### Finding the share of P replaced by Sb that gives GaIn3P4 (P-43m) a target formation energy

Which share of P replaced by Sb brings the formation energy of GaIn3P4 (P-43m) to −0.302 eV/atom, give or take 0.008 eV/atom? The answer comes from PET-MAD-S 1.6 calculations in UPET. At present, the runs are limited to 0, 25, 50, 75 and 100 %.

At 75 %, the starting run gives −0.228 eV/atom.

This is too high, and one run does not show which way to go, so a second run follows at 100 %. It gives −0.225 eV/atom.

Since the result moved in the wrong direction, 25 %, on the other side, is tried next and gives −0.301 eV/atom.

With the target of −0.302 eV/atom met within the tolerance, the search ends.